The question considered is which of 9 crystals of space group P-43m reaches a lattice parameter a of 5.7601 Å, with a tolerance of 0.0700 Å. The lattice parameter a is computed candidate by candidate, with rVV10 in VASP. The candidates and their known mean atomic mass are as follows.

| candidate | mean atomic mass (u) |
|---|---|
| In4As3N | 87.26 |
| GaAl3N4 | 25.84 |
| TiAl3N4 | 23.11 |
| Mg3Sb2As4 | 68.46 |
| In4P3N | 70.78 |
| In4Sb3N | 104.82 |
| YAl3N4 | 28.23 |
| Mg3Sb2P4 | 48.93 |
| ScAl3N4 | 22.74 |

Earlier results for crystals of space group P-43m show that those with a higher mean atomic mass mostly have a larger lattice parameter a. This guides the choice of the next candidate.

The first calculation, for GaAl3N4, yields 4.4541 Å. Too low, so the search moves to a higher mean atomic mass. In4P3N, with 70.78 u, gives 5.7546 Å. With this result the target of 5.7601 Å is met within the tolerance, and this crystal is therefore the answer.